# Finding the biaxial strain in the (100) plane at which Fe4O5 (Cmcm) reaches a target mean nearest-neighbour distance

In this protocol the biaxial strain in the (100) plane is varied until the mean nearest-neighbour distance of Fe4O5 (Cmcm), calculated with SevenNet-l3i5 in SevenNet 0.13.0, matches 2.050 Å within 0.002 Å. Within the present set of calculations, the setting can take only the values 0, +1.5, +3 and +4.5 %, and values in between are not accessible.

A first calculation at 0 % gives a value of 2.028 Å. As the current result is too low and stretching a crystal usually moves its atoms apart, the search continues on the side this indicates, with +1.5 %. That run gives 2.051 Å. With this value inside the tolerance, the search is complete after two runs.